## A target formation energy among crystals of space group Pbam

We're looking through 13 crystals of space group Pbam for a formation energy of −2.32 eV/atom, with a tolerance of 0.07 eV/atom. The formation energy of each candidate is calculated with PBEsol in VASP as we go.

Here is the mean atomic mass of each candidate, which is already known:

```
candidate    mean atomic mass (u)
BaTa2O6                      66.1
Zn2SnO4                      44.8
Ge2SnO4                      46.9
Cs2HgS2                     106.1
Ta2S5                        74.6
Sr2Mn2O5                     40.6
Al2Ga2Bi2S9                  60.0
Cu2SnO4                      44.3
Cd2SiO4                      45.3
Cs2HgSe2                    124.9
K4PbI6                      102.3
K4SnI6                       94.2
Mg2SnO4                      33.0
```

Because earlier results for crystals of space group Pbam show a higher mean atomic mass mostly paired with a higher formation energy, the mean atomic mass guides which candidate to try.

Starting with Ta2S5, we get a formation energy of −0.65 eV/atom. That is too high, so a crystal with a lower mean atomic mass comes next: Mg2SnO4, with a mean atomic mass of 33.0 u. It gives −2.35 eV/atom. This is the crystal that meets −2.32 eV/atom, and we stop.